The bulk modulus is calculated with MACE-MPA-0+D3(BJ) in MACE 0.3.16 for one candidate at a time, until one of 9 crystals of two elements gives 299.74 GPa within 7.00 GPa. The table below lists the formation energy of every candidate, as obtained in earlier calculations.

```
candidate,formation energy (eV/atom)
ZnSe (wurtzite),-0.687
GaSe (P6_3mc),-0.604
SnO2 (rutile),-1.937
SiO2 (rutile),-2.900
GeO2 (rutile),-1.888
CdO (wurtzite),-1.148
ZrSe2 (CdI2 type),-1.353
InN (wurtzite),-0.049
InSb (wurtzite),-0.044
```

The choice is guided by a trend seen in earlier results for crystals of two elements: as the formation energy rises, the bulk modulus mostly falls.

The first candidate is SnO2, with a bulk modulus of 183.29 GPa.

Since the value is too low, SiO2 is calculated next for its lower formation energy of −2.900 eV/atom. The result is 295.85 GPa.

This crystal is therefore the one that was sought, and the search ends.